Goal: find the pressure that brings the lattice parameter a of TiO2 (C2/m) to 12.13 Å within 0.01 Å, using Buckingham calculations in LAMMPS. For this check, calculations are possible at 0, 2, 4 and 6 GPa only, and I cannot add intermediate settings.

My first setting was 4 GPa, which gives 12.19 Å. Status: the value is too high. From physics, pressure usually shortens the lattice parameters. I therefore ran 6 GPa next, which returned 12.14 Å. That meets the target within tolerance. I ended the search after two runs.